Which of 11 films with (11-20) faces has a surface energy of 2.5 J/m², to within 0.1 J/m²? The surface energy is calculated for one candidate after another with PET-OMat-S in UPET.

Earlier calculations already provide mean nearest-neighbour distance for all candidates, summarised in this table.

| candidate | crystal structure | film | mean nearest-neighbour distance (Å) |
|---|---|---|---|
| AlCo2(11-20) | P-3m1 | 4.0 Å | 2.44 |
| TaNbN2(11-20) | P-6m2 | 4.5 Å | 2.04 |
| WN2(11-20) | P6_3/mmc | 5.8 Å | 1.58 |
| Ga5As3P2(11-20) | R3m | 6.0 Å | 2.41 |
| Nb2CN(11-20) | P3m1 | 6.5 Å | 2.01 |
| Sn2TeSe(11-20) | R-3m | 4.3 Å | 2.83 |
| Mg5Se2S3(11-20) | R3m | 8.2 Å | 2.44 |
| Si6GeC(11-20) | R3m | 3.7 Å | 2.12 |
| CsK3Cl4(11-20) | R-3m | 6.9 Å | 3.18 |
| AlGaO3(11-20) | R3c | 4.9 Å | 1.85 |
| Ni2Cu5(11-20) | R-3m | 5.1 Å | 2.43 |

Guiding the choice is a rule from earlier results for films with (11-20) faces: as mean nearest-neighbour distance rises, surface energy mostly falls.

The search begins with Ga5As3P2(11-20), which gives 0.6 J/m².

Since the result is too low, WN2(11-20) is chosen next for its smaller mean nearest-neighbour distance of 1.58 Å, and it gives 3.2 J/m².

Joining the last two results by a straight line gives a mean nearest-neighbour distance of about 1.80 Å. AlGaO3(11-20), with 1.85 Å, is nearest among those left and yields 1.5 J/m².

Closest so far is WN2(11-20), at 3.2 J/m². Based on the results and the search rule, the wanted mean nearest-neighbour distance lies between 1.58 Å and 1.85 Å, but none of the candidates still untried falls there. The search is therefore closed without a match.